The question was at which biaxial strain in the (001) plane the volume per atom of LaAlO3 (I4/mcm) would be 10.810 Å³, with a tolerance of 0.020 Å³. It was answered by runs with PET-MAD-S 1.6+D3(BJ) in UPET 0.3.1. The available settings were limited to 0, +1, +2 and +3 %, and no runs were made at other values.

The first run, at +3 %, gave 11.112 Å³. The value so far was too high. Since stretching a crystal usually gives it more volume, the next run used +1 %, which gave 10.815 Å³. The target of 10.810 Å³ was thereby met within the tolerance, and the search ended after two runs.